### Finding a crystal with a given maximum zone-centre phonon frequency without LO shift among crystals that contain yttrium

Goal: a maximum zone-centre phonon frequency without LO shift of 155.1 cm⁻¹ (tolerance 30.0 cm⁻¹) among 15 crystals that contain yttrium. Method: MACE-MPA-0 in MACE, one candidate per run.

Earlier calculations provide the bulk modulus for all candidates. I list them here.

| candidate | bulk modulus (GPa) |
|---|---|
| YAlIn2N4 (I4/mmm) | 175 |
| YTiAl2O6 (P4/mmm) | 206 |
| BaY2FeO6 (R-3) | 73 |
| YRh (CsCl type) | 108 |
| YAlCo3Si (P6_3/mmc) | 143 |
| YZrFe2Co2 (Imm2) | 117 |
| YTlO3 (R32) | 128 |
| YInCu2O4 (C2/m) | 113 |
| Y3Sc2In3O12 (R3) | 148 |
| YScInN3 (Imm2) | 172 |
| YScN2 (P4/nmm) | 178 |
| YScAl2N4 (Pm) | 139 |
| LaYSe3 (P3m1) | 53 |
| YTaSi2O8 (I-4) | 202 |
| YTaO4 (Pbcn) | 169 |

I guide the choice by a trend seen in earlier results for crystals that contain yttrium: those with a higher bulk modulus mostly have a higher maximum zone-centre phonon frequency without LO shift.

1. My first calculation was for YAlIn2N4. It gave 509.4 cm⁻¹.
2. Since the value exceeds the target, I took YRh, whose bulk modulus is lower at 108 GPa. The result was 138.6 cm⁻¹.

With this result inside the tolerance, I have found the crystal, after two runs.